Our aim was to find a candidate among 16 crystals of three elements with a minimum direct gap within 0.200 eV of 5.280 eV. The calculations were done one crystal at a time in VASP with HSE06. Before these calculations, the crystal structures had been relaxed with PBEsol.

Here is the mean atomic mass of each candidate, which is known before the search starts.

| candidate | structure | mean atomic mass (u) |
|---|---|---|
| CaSO4 | F-43m | 23 |
| Mg6SiO8 | P6_3mc | 20 |
| BaAg2S2 | P-3m1 | 83 |
| ZrGe3O8 | Pm | 36 |
| ScNiBi | half-Heusler | 104 |
| HgCdSe2 | P6_3mc | 118 |
| Mg2GeO4 | P-3m1 | 26 |
| LaAlO3 | P6_3/mmc | 43 |
| TiSn3O8 | I-42m | 44 |
| AlInO3 | R3c | 38 |
| LiCuO | Cmcm | 29 |
| Ga3AsP2 | Imm2 | 58 |
| AgHF2 | R-3m | 37 |
| TiCdN2 | I-42d | 47 |
| Pb2SeS | P4mm | 131 |
| Ge3SnO8 | P2/m | 39 |

For crystals of three elements, a higher mean atomic mass usually goes along with a smaller minimum direct gap, based on earlier results. This helped us choose the next candidate.

1. We started with CaSO4, which gives 6.636 eV.
2. This is higher than we want, so we went to TiCdN2, whose mean atomic mass of 47 u is higher. We get 3.694 eV.
3. Following a straight line through the last two points, the target should be at a mean atomic mass of roughly 34 u. ZrGe3O8 (36 u) is the closest remaining candidate, and it gives 5.236 eV.

This matches 5.280 eV within the tolerance, so the search is over.